At which pressure does the band gap of HfSnSe2S2 (P3m1) reach 1.30 eV, within 0.01 eV? I answered this with G0W0@PBE calculations in ABINIT. All structures come from an earlier relaxation with PBE+D3(BJ). I have 0, 1, 2 and 4 GPa to choose from when setting up runs, and nothing in between.

The first run, at 1 GPa, gives 1.27 eV. The result is too low. I made a second run at 4 GPa to find the direction, and it gives 1.04 eV. This went the wrong way, and the next run is at 0 GPa instead, with 1.32 eV. The two neighbouring settings 0 GPa and 1 GPa enclose the target of 1.30 eV, but both results miss it by more than the tolerance. The best I have is 0 GPa, which gives 1.32 eV. By linear interpolation, the target would sit at about 0.4 GPa.